I look for a density of 9.02 g/cm³, within 0.30 g/cm³, among 14 crystals that contain carbon. The calculations are done with LDA in VASP, one crystal at a time.

I already know the mean atomic mass of all candidates. Here it is:

| candidate | mean atomic mass (u) |
|---|---|
| Ti4CN (I-4m2) | 36.2 |
| NbVC2 (P4/mmm) | 42.0 |
| NbW2C2N (P3m1) | 83.1 |
| ZrNb2C3 (P-3m1) | 52.2 |
| Ta2Nb5WC2N6 (I4mm) | 69.9 |
| TaNb2C3 (Immm) | 67.1 |
| ZrWC2 (R-3m) | 74.8 |
| LuNi2B2C (I4/mmm) | 54.3 |
| Ge2Sn5C3 (R3m) | 77.5 |
| Y2CF (R-3m) | 52.2 |
| GeSn4C (Imm2) | 93.2 |
| Hf2CN (P4/mmm) | 95.7 |
| Zr2MoC2N (P3m1) | 52.7 |
| Zr2Hf4C3N3 (C2/m) | 81.2 |

For crystals that contain carbon, I know from earlier results that the density mostly rises with the mean atomic mass. Where I need a higher density, I pick a candidate whose mean atomic mass is higher.

Starting with Y2CF, I get 5.73 g/cm³. That is too low, so I turn to a crystal with a higher mean atomic mass: ZrWC2, at 74.8 u. It gives 11.14 g/cm³. A linear estimate from the last two runs gives a mean atomic mass of about 65.9 u. The closest candidate still available is TaNb2C3, at 67.1 u, and it comes out at 10.27 g/cm³. A straight line through the last two results puts the target at a mean atomic mass of about 56.0 u. Of the crystals left, LuNi2B2C comes nearest, at 54.3 u, and it gives 9.01 g/cm³. That is within the tolerance, so this is the crystal I was looking for.